### Which of the crystals of two elements has the wanted reflectance at 589 nm

We search 11 crystals of two elements for a reflectance at 589 nm of 53 %, allowing 1 %. The candidates are calculated one after another with HSE06, using VASP.

From earlier calculations we know the band gap of each candidate. These values are collected below.

```
candidate         band gap (eV)
MgP4 (P2_1/c)               1.2
FeSi (P2_13)                1.5
MgAs4 (P2_1/c)              0.7
TeO2 (P4_12_12)             4.2
MgO (rock salt)             6.6
Ga2S3 (Cc)                  3.0
SiC (P3m1)                  2.7
SiO2 (P3_221)               7.7
BeS (P4_2/mnm)              4.3
In2S3 (Cc)                  2.7
PbTe (NiAs type)            0.4
```

In crystals of two elements, as earlier results show, the reflectance at 589 nm is mostly lower where the band gap is larger. This points to which candidate to take. The search starts with MgP4, which gives 28 %. Since the value is too low, we choose PbTe, whose band gap is smaller, at 0.4 eV. Its result is 52 %. The search is therefore complete after two runs, and this crystal is the answer.